The question addressed here is at which strain along [0001] under uniaxial stress the transverse strain of Zn2TeSe (R3m) equals −0.397 % to within 0.050 %. Calculations with Stillinger-Weber in LAMMPS 22 Jul 2025 are used to answer it. The available runs are restricted to the settings -2, -1, +1 and +2 %.

Starting at +1 %, the calculation returns −0.249 %.

It is known that a crystal that is stretched in one direction usually shrinks across it. With the present value too high, the appropriate next setting is +2 %, and it gives −0.488 %. The results for +1 % and +2 % enclose the target of −0.397 %, but both miss it by more than the tolerance, and no other setting lies between them. The best available result is −0.488 %, for +2 %. A linear estimate puts the target at about +1.6 %.